### Finding the biaxial strain in the (001) plane at which GaAlN2 (P-4m2) reaches a target mean nearest-neighbour distance

At which biaxial strain in the (001) plane does the mean nearest-neighbour distance of GaAlN2 (P-4m2) come to 1.889 Å, within 0.001 Å? This is determined with PET-MAD-S 1.6+D3(BJ) in UPET. The accessible settings are limited to -2, -1, 0, +1 and +2 %.

Starting at 0 %, the result is 1.901 Å.

The current value is too high, and stretching a crystal usually moves its atoms apart. Accordingly, −2 % is tried next and yields 1.889 Å. This is within tolerance of the target, and the search ends.